## Selection among films that contain oxygen by ionisation energy

Among 11 films that contain oxygen we look for a crystal whose ionisation energy is 8.29 eV to within 0.10 eV. Each candidate is calculated separately with PBE, using GPAW 26.7.0.

For each candidate, the table lists the mean nearest-neighbour distance obtained in earlier calculations.

| candidate | crystal structure | film | mean nearest-neighbour distance (Å) |
|---|---|---|---|
| AlInO3(11-20) | R3c | 5.2 Å | 1.9312 |
| InCu3O2(0001) | R-3m | 13.1 Å | 1.9641 |
| MgGeO3(001) | C2/m | 11.8 Å | 1.8850 |
| HfSnO4(010) | Cmmm | 13.8 Å | 2.0377 |
| ZrO2(010) | P2_1/c | 10.5 Å | 2.0389 |
| GeO2(0001) | P3_121 | 11.6 Å | 1.7707 |
| Y2O3(0001) | R-3c | 5.1 Å | 2.1067 |
| GeSnO4(010) | Cmmm | 10.0 Å | 1.9567 |
| KClO3(100) | Pnma | 6.9 Å | 1.7869 |
| HfSiO4(001) | P2_1/c | 7.5 Å | 1.8081 |
| TaNO(001) | P2_1/c | 5.2 Å | 1.9284 |

For films that contain oxygen, earlier results suggest that a larger mean nearest-neighbour distance usually comes with a lower ionisation energy, so the choice follows that trend.

First, KClO3(100) is calculated, with an ionisation energy of 6.57 eV. Since the value falls short of the target, we turn to a crystal with a smaller mean nearest-neighbour distance, GeO2(0001) (1.7707 Å). Its result is 8.30 eV. This crystal is the one sought, and the search ends.